The task is to find, among 8 point defects in crystals that contain chromium, one whose substitution energy is 0.96 eV within 0.03 eV. Candidates are calculated one by one with rev-vdW-DF2, using VASP 6.6.1. As a starting point, the distance to the site's neighbours of each candidate is taken from earlier calculations and shown in the table.

```
candidate   crystal structure                      defect  mean distance to neighbours (Å)
Cr2SiGeTe6                 R3  Sn-doped, cell of 30 atoms                            3.039
CrPtSe4                 P-3m1  Sb-doped, cell of 24 atoms                            2.758
CrWSe2S2                 P3m1   N-doped, cell of 24 atoms                            1.877
CrInCl2O2                Pmm2  Zn-doped, cell of 24 atoms                            2.260
CrAlCl2O2                Pmm2  Mn-doped, cell of 24 atoms                            2.020
CrSiTe3                   R-3  Ge-doped, cell of 30 atoms                            2.554
CrTe2                   P-3m1  Br-doped, cell of 27 atoms                            2.606
CrAsBr                   P3m1   S-doped, cell of 27 atoms                            2.274
```

In the search that follows, one guide is the trend seen earlier for point defects in crystals that contain chromium: where the distance to the site's neighbours is larger, the substitution energy is mostly lower. The search starts with N-doped CrWSe2S2. Its substitution energy is 1.70 eV. Being too high, the value points to a larger distance to the site's neighbours. Accordingly, Zn-doped CrInCl2O2 (2.260 Å) is calculated next, giving 0.96 eV. That matches the target of 0.96 eV within the tolerance, so this is the crystal that was looked for.